This report tracks a search for the biaxial strain in the (100) plane that brings the electronic permittivity of SiGeO4 (P2_12_12) to 4.10 within 0.01, using PBEsol in VASP 6.6.1. At present, runs can be done only at -1.2, 0, +1.2 and +2.4 %.

The first result, at 0 %, is 3.97.

The value is too low, but a single run cannot tell which way to move. At +1.2 % we get 4.03.

A linear estimate from the last two runs puts the target near +2.6 %. We run at +2.4 %, the closest available setting, and get 4.10.

That lies within tolerance of the target of 4.10. The search ends after three runs.